Selection among films with (110) faces by electron affinity

Among 9 films with (110) faces we look for a crystal whose electron affinity is 4.684 eV to within 0.050 eV. Each candidate is calculated separately with PBEsol, using GPAW. The band gap of each candidate is known from earlier calculations and is listed below.

| candidate | crystal structure | film | band gap (eV) |
|---|---|---|---|
| BN(110) | zinc blende | 5.1 Å | 2.46 |
| ZnO(110) | zinc blende | 9.7 Å | 1.13 |
| HgS(110) | zinc blende | 6.2 Å | 0.88 |
| HfSiO4(110) | I4_1/amd | 7.0 Å | 4.28 |
| RuS2(110) | Pa-3 | 7.9 Å | 0.16 |
| CaHF(110) | half-Heusler | 9.5 Å | 3.86 |
| PbSe(110) | rock salt | 8.6 Å | 1.00 |
| Zn5Se3O2(110) | – | 10 Å, O at the surface | 0.42 |
| MgS(110) | rock salt | 9.2 Å | 1.43 |

For films with (110) faces, earlier results suggest that a larger band gap usually comes with a smaller electron affinity, so the choice follows that trend.

The first candidate is PbSe(110). Its electron affinity comes out as 3.686 eV. The last value is too low. Choosing a smaller band gap leads to RuS2(110), with a band gap of 0.16 eV, which gives 4.704 eV. Since this value is within the tolerance of the target, the crystal is the one sought, found after two runs.